**Tuning the lattice parameter c of WMoTe2Se2 (P3m1) by pressure**

We look for the pressure at which the lattice parameter c of WMoTe2Se2 (P3m1) reaches 13.01 Å, within 0.02 Å, using PBE+D3(BJ) in VASP. Runs can only be done at 0, 1.5, 3 and 4.5 GPa.

Starting at 4.5 GPa, the calculation yields 12.75 Å.

So far the result is too low. Given that pressure usually shortens the lattice parameters, 1.5 GPa is the natural next step, and it gives 13.01 Å. The search ends at 1.5 GPa with 13.01 Å, after two runs.